We look for the share of Br replaced by I that brings the lattice parameter a of GaCuBr4 (C2/m) to 13.53 Å, within 0.05 Å, using PBE+D3(BJ) calculations in VASP. Runs are possible only at the following settings: 0, 25, 50, 75 and 100 %.

A first run at 75 % yields 13.17 Å. The value is below the target, but one run cannot show the direction. At 100 % the result is 13.52 Å. This matches the target of 13.53 Å within the tolerance, so the search ends after two runs.